At what strain along [11-20] under uniaxial stress does the density of HfTaMoC3 (P-3m1) reach 12.142 g/cm³, within 0.005 g/cm³? Calculations with PET-MAD-S 1.6 in UPET 0.3.1 are used to answer this. The available settings are limited to -2.25, -1.5, -0.75 and 0 %.

A first calculation at -0.75 % gives 12.106 g/cm³. The value so far is too low. Since stretching a crystal usually lowers its density, the next setting is -2.25 %, which gives 12.175 g/cm³. A linear estimate from the last two runs places the target near -1.53 %. The closest setting that can be run is -1.5 %, and it gives 12.141 g/cm³. This meets the target of 12.142 g/cm³ within the tolerance, and no further runs are needed.